Aim: find the share of Pd replaced by Pt at which the lattice parameter a of Pd2SiGe (Pmn2_1) reaches 3.630 Å, within 0.008 Å. Calculations with PBEsol in GPAW answer this. The choice of setting is limited to 0, 25, 50, 75 and 100 %.

Run 1 is at 75 %. It gives 3.598 Å. The value so far is too low. A second run follows at 100 %, to see which way to go. Result: 3.629 Å. This is close enough. The search stops.